The goal here is to find, among 12 crystals that contain indium, a crystal with an effective hole mass of 0.14 mₑ, within 0.03 mₑ. Each candidate is calculated separately with PBE in VASP 6.6.1. We start from the band gap of each candidate, which earlier calculations have already provided:

| candidate | structure | band gap (eV) |
|---|---|---|
| Sc4In3N7 | C2/m | 1.40 |
| Cs2InTlCl6 | Fm-3m | 2.51 |
| Al2InP3 | Cmc2_1 | 1.82 |
| Al2GaInN4 | P-4m2 | 1.62 |
| AlGa2In3P6 | P31m | 0.85 |
| AlIn4P5 | R3m | 0.77 |
| KInTe2 | I4/mcm | 1.00 |
| AlGaIn2O6 | P-6m2 | 1.61 |
| Al2In3P5 | Imm2 | 1.18 |
| Al5InN6 | R3 | 2.83 |
| Al2GaIn3As3P3 | P31m | 0.35 |
| YAlGa3In3N8 | Pm | 0.62 |

The choice of candidate is guided by earlier results for crystals that contain indium, in which a larger band gap mostly came with a larger effective hole mass.

For Sc4In3N7, the first candidate, the calculated effective hole mass is 0.47 mₑ. Too high. The next choice is AlGa2In3P6, with a smaller band gap of 0.85 eV, and it yields 0.22 mₑ. The linear estimate from the last two results is a band gap of about 0.67 eV. The closest remaining candidate is YAlGa3In3N8, with 0.62 eV, and it yields 0.33 mₑ. For YAlGa3In3N8, the value moved away from the target, contrary to the rule of thumb. This shows that the band gap does not decide everything, and we continue. Since the result is above the target, we look for a smaller band gap. Al2GaIn3As3P3, at 0.35 eV, gives 0.12 mₑ. That is close enough to 0.14 mₑ, and the search among the crystals is complete.